# Adjusting share of Ga replaced by Al to reach a target lattice parameter a in GaN (zinc blende)

For GaN (zinc blende), the share of Ga replaced by Al is varied until the lattice parameter a comes to 4.47 Å within 0.01 Å, with each run calculated by PET-OMat-S in UPET 0.3.1. We can run the calculations at 0, 25, 50, 75 and 100 %, and at no other settings.

The first run, at 100 %, gives 4.40 Å. Too low at the extreme setting means the remaining settings are all on one side. The next run uses 75 % and returns 4.44 Å. Next, 50 % is chosen as the setting nearest to 56 %, where a straight line through the last two runs meets the target. It gives 4.47 Å. Being within the tolerance, this result concludes the search.